## Finding the biaxial strain in the (0001) plane that gives Si5Sn3 (R3m) a target density

This workflow searches for the biaxial strain in the (0001) plane that brings the density of Si5Sn3 (R3m) to 4.03 g/cm³ (tolerance 0.01 g/cm³). Each run is an LDA calculation in VASP. The permitted settings are fixed at 0, +0.8, +1.6 and +2.4 %, and no other values can be requested.

Starting at +1.6 % gives a value of 4.08 g/cm³. Because stretching a crystal usually lowers its density and the current value is too high, the workflow selects +2.4 % as the next setting. It returns 4.03 g/cm³. That is within the tolerance of the target value, and no further runs are needed.